### Which of the crystals that contain barium has the desired minimum direct gap?

To find a minimum direct gap of 0.515 eV, within 0.090 eV, among 8 crystals that contain barium, I ran revPBE+D3(BJ) calculations in CP2K 2026.2 for one candidate after another. The crystal structures had been relaxed with PBEsol before these calculations. Below, the candidates are listed with their mean atomic mass, known in advance.

| candidate | structure | mean atomic mass (u) |
|---|---|---|
| Ba8Sb4H2O | I4/mmm | 106.91 |
| Ba5In4Te4S7 | Imm2 | 94.04 |
| Ba8Bi4H2O | I4/mmm | 130.17 |
| Ba8P4H2O | I4/mmm | 82.70 |
| Ba3B2As4 | P2_12_12_1 | 81.48 |
| BaSr3Si4N8 | Cm | 39.04 |
| Ba8As4H2O | I4/mmm | 94.42 |
| BaSr3HF7 | Amm2 | 44.52 |

Among crystals that contain barium, a higher mean atomic mass has generally gone together with a smaller minimum direct gap in earlier results. The selection here is guided accordingly.

The first candidate is Ba3B2As4, with a calculated minimum direct gap of 1.461 eV. Since the result is above the target, I chose a crystal with a higher mean atomic mass, namely Ba8As4H2O (94.42 u), which gave 0.740 eV. The value is too high. Moving to a higher mean atomic mass, the next candidate was Ba8Sb4H2O, with 106.91 u, and it gave 0.610 eV. That is too high, so the next candidate should have a higher mean atomic mass: Ba8Bi4H2O, at 130.17 u. It gave 0.500 eV. This crystal is therefore the one that was sought.